Which of these 16 crystals that contain fluorine has a volume per atom of 15.4 Å³? We accept anything within 0.4 Å³ and check candidates one by one with PBEsol calculations in VASP. For every candidate we already know the mean atomic mass, listed below.

```
candidate          mean atomic mass (u)
Mg3CdF8 (Cmcm)                    28.11
MgMnF4 (Cmmm)                     25.87
Li2NF (P-6m2)                     11.72
LiAgH2F4 (P2/m)                   24.10
Zr3SnO4F6 (Fm-3m)                 40.74
Rb3CrF6 (I4/mmm)                  42.24
MgHF (P4/nmm)                     14.77
LiMgF3 (Cmcm)                     17.65
Ag4OF (P2/m)                      77.75
AlCuF4 (Cmmm)                     27.75
Rb4LiF5 (R-3m)                    44.38
K2SnF6 (P-3m1)                    34.54
BaCuTeF (P4/nmm)                  86.87
NaAgBrF (R3m)                     57.44
LiNb2AgN3F3 (C2)                  39.96
K2NaBiF6 (P4/mmm)                 42.42
```

To choose the next candidate, we lean on earlier results for crystals that contain fluorine, which show that those with a higher mean atomic mass mostly have a larger volume per atom.

We begin with Rb4LiF5. The calculation gives 19.1 Å³. The result exceeds the target. The next choice, MgMnF4, has a lower mean atomic mass of 25.87 u and gives 12.0 Å³. A straight line through the two latest results crosses the target at a mean atomic mass of about 34.73 u. So we pick K2SnF6, with 34.54 u, and get 15.4 Å³. This result is close enough to 15.4 Å³, which makes it the crystal we were after.